Adjusting shear strain between [001] and [110] to set the mean nearest-neighbour distance of Mo (bcc)

The aim was a mean nearest-neighbour distance of 2.70 Å for Mo (bcc), with a tolerance of 0.01 Å, reached by varying the shear strain between [001] and [110]. All runs were done in VASP at the PBE level. Runs were available for 0, +1.5, +3 and +4.5 %, and only for these.

At +1.5 %, the starting point, the result was 2.72 Å.

The first value exceeded the target, and a second run at 0 % was needed to find the direction. It gave 2.74 Å.

Taking a straight line through the previous two runs, the target lay at about +3.0 %. +3 % was the nearest setting available and gave 2.70 Å.

Since this met the target within the tolerance, the search was complete after three runs.